### Finding the share of Ru replaced by Mo that sets the density of RuGe (P2_13)

We look for the share of Ru replaced by Mo that brings the density of RuGe (P2_13) to 9.8 g/cm³. A deviation of 0.1 g/cm³ is allowed. The method is r2SCAN, in VASP. The available settings are 0, 25, 50, 75 and 100 %, and no others.

First run: 75 %. Result: 9.3 g/cm³.

This is too low. One run does not show which way to go. So a second run is made at 100 %. It gives 9.1 g/cm³.

The value moved away from the target. We turn around and run at 25 %. It gives 9.8 g/cm³.

This is within the tolerance of the target value. We stop here after three runs.